Here is a search problem. For Mg2Cd4Se3S3 (P3m1), at which pressure does the band gap come to 1.617 eV within 0.010 eV? The runs use r2SCAN in GPAW. For this exercise, a calculation can be done at 0, 2, 4, 6 and 8 GPa, but not in between or beyond these values.

Our first try is at 0 GPa, and it comes out at 1.495 eV. We began at one end of the range and got a value below the target. The search can only continue in one direction now. Trying 2 GPa gives 1.564 eV. The last two runs define a straight line that meets the target at around 3.5 GPa. At 4 GPa, the closest setting, we get 1.622 eV. That is within the tolerance of the target, so no further runs are needed.